The question is at which pressure the lattice parameter b of Ta2VSbO10 (Pm) comes to 3.600 Å to within 0.007 Å. It is answered by calculations with SevenNet-0+D3(BJ) in SevenNet. No setting other than 0, 5, 10 and 20 GPa can be used in the runs.

Starting at 0 GPa, the calculation yields 3.745 Å. At this stage the result is too high, and pressure usually shortens the lattice parameters. Setting 5 GPa is therefore run next. It gives 3.712 Å. Estimate (straight line through the last two runs): about 22.0 GPa. Next run at 20 GPa, nearest available. Result: 3.601 Å. The value is within the tolerance, which ends the search after three runs.